This section searches for the pressure at which NiSi (Pnma) has a change in volume per atom of -3.99 %, within 0.10 %. The runs use r2SCAN in GPAW. At present, the runs are limited to 2, 4, 6 and 8 GPa.

The first run, at 4 GPa, gives -2.11 %. The value is above the target. With only one run, the direction is not yet known, so 6 GPa is tried next and gives -3.08 %.

A straight line through the last two runs reaches the target at about 7.9 GPa. The nearest available setting is 8 GPa, which gives -4.00 %. Since this lies within the tolerance of the target, no further runs are needed.